Among 13 crystals of space group Imm2, we look for one with a minimum direct gap of 0.787 eV, within 0.100 eV, calculating each candidate separately with PBE in GPAW. The structures used here come from an earlier relaxation with r2SCAN. Already available for all candidates is the mean atomic mass, shown in the table.

<table>
<tr><th>candidate</th><th>mean atomic mass (u)</th></tr>
<tr><td>YScBN3</td><td>31</td></tr>
<tr><td>YScGaN3</td><td>41</td></tr>
<tr><td>Zn2BeSeS2</td><td>47</td></tr>
<tr><td>NaLaZr2O6</td><td>44</td></tr>
<tr><td>YScInN3</td><td>48</td></tr>
<tr><td>ZnCd2Te3</td><td>112</td></tr>
<tr><td>AlGa2N3</td><td>35</td></tr>
<tr><td>Al2GaAs3</td><td>58</td></tr>
<tr><td>Zr2Pb4Sb2O13</td><td>70</td></tr>
<tr><td>Al2GaSb3</td><td>81</td></tr>
<tr><td>SiGeO4</td><td>27</td></tr>
<tr><td>NaNO2</td><td>17</td></tr>
<tr><td>Al2GaP3</td><td>36</td></tr>
</table>

Among crystals of space group Imm2, a higher mean atomic mass mostly goes with a smaller minimum direct gap, according to earlier results. The search uses this to choose the next candidate.

First in line is YScInN3, with a calculated value of 1.571 eV. To bring the value down, the search moves to a higher mean atomic mass. With 70 u, Zr2Pb4Sb2O13 is chosen, and it gives 2.139 eV. The result for Zr2Pb4Sb2O13 moved away from the target, against the rule of thumb, so the mean atomic mass does not account for everything. The search goes on. Since the value is too high, we turn to ZnCd2Te3, with a higher mean atomic mass of 112 u. The result is 0.800 eV. This is the crystal that was sought, and no further candidates need to be checked.